The question addressed is at which biaxial strain in the (001) plane the in-plane stress of Mg2Zn3O5 (Cm) reaches 3.2 GPa, within 0.3 GPa. This is answered by PBEsol calculations in VASP. Calculations can be carried out only at the following settings: -2.4, -1.2, +1.2 and +2.4 %.

A first run was made at −1.2 %, giving −1.7 GPa. The result so far is too low. Given that more stretching needs more tensile stress, the appropriate next setting is +1.2 %, and the value obtained with it is 1.6 GPa.

A straight line through the last two runs reaches the target at about +2.4 %. The nearest available setting, +2.4 %, was run next and gave 3.1 GPa. The tolerance is met, so the search is ended here.

The table below lists every run described above, in chronological order.

```
strain (%)  in-plane stress (GPa)
−1.2                         −1.7
1.2                           1.6
2.4                           3.1
```